## Density among crystals of two elements

This search looks for a crystal among 8 crystals of two elements whose density comes to 4.13 g/cm³, to within 0.30 g/cm³. Each is calculated in turn with vdW-DF-C09 in SIESTA.

Candidates with their known mean atomic mass:

```
candidate          mean atomic mass (u)
Al2Cu (P4/mmm)                     39.2
AlN (zinc blende)                  20.5
PdBi (NiAs type)                  157.7
AgPb (CsCl type)                  157.5
InTe (R3m)                        121.2
CdSb2 (Pna2_1)                    118.6
Ge3N2 (R3m)                        49.2
RhW (CsCl type)                   143.4
```

Among crystals of two elements, earlier results link a higher mean atomic mass to a higher density in most cases. The search uses this to pick the next candidate. RhW is run first and gives 15.86 g/cm³. Result too high. Next candidate AlN, mean atomic mass 20.5 u, lower than before. Result 3.20 g/cm³. Line through the last two results: mean atomic mass ≈ 29.5 u. Nearest candidate left is Al2Cu at 39.2 u. It gives 4.00 g/cm³. The result is close enough to 4.13 g/cm³, so this crystal is the one. Search finished.